**MnFeAs (P-62m): finding the right biaxial strain in the (10-10) plane for a target volume per atom**

What biaxial strain in the (10-10) plane puts the volume per atom of MnFeAs (P-62m) at 12.934 Å³? Within 0.040 Å³ is good enough. We try settings one by one with PBE in GPAW 26.7.0. Runs are possible at -3, -1.5, 0, +1.5 and +3 %. That's the full list.

The first run is at 0 %, and it gives 13.111 Å³. So far the value is too high. We know that stretching a crystal usually gives it more volume. So the next setting is −1.5 %. It gives 12.906 Å³.

Close enough to 12.934 Å³. We can stop. If we interpolate between the runs, we'd hit exactly 12.934 Å³ at about −1.30 %.